A target maximum zone-centre phonon frequency without LO shift among crystals of space group P-6m2

The question is which of 11 crystals of space group P-6m2 has a maximum zone-centre phonon frequency without LO shift of 608.9 cm⁻¹. A tolerance of 20.0 cm⁻¹ is allowed. Each candidate is calculated one at a time with SevenNet-l3i5 in SevenNet.

The following table shows the mean atomic mass for each candidate. These values are known in advance.

```
candidate    mean atomic mass (u)
YSc2AlO6                     30.2
ZrReB4                       53.4
Fe5Pd                        64.3
Ti2Se2O                      53.9
LuY2ScO6                     49.4
Sc2AlSb3                     80.4
MgScInC                      49.0
NbAlWC                       78.9
LuFe6Si3Ge3                  62.5
TiNbN2                       42.2
FeNiPt2                     126.2
```

Among crystals of space group P-6m2, a higher mean atomic mass mostly goes with a lower maximum zone-centre phonon frequency without LO shift. Earlier results show this. We use it to pick the next candidate.

LuFe6Si3Ge3 is calculated first. Its maximum zone-centre phonon frequency without LO shift is 397.1 cm⁻¹. Too low. The next candidate needs a lower mean atomic mass. We take TiNbN2, at 42.2 u. The result is 603.1 cm⁻¹. That is the crystal we wanted. The search took two runs.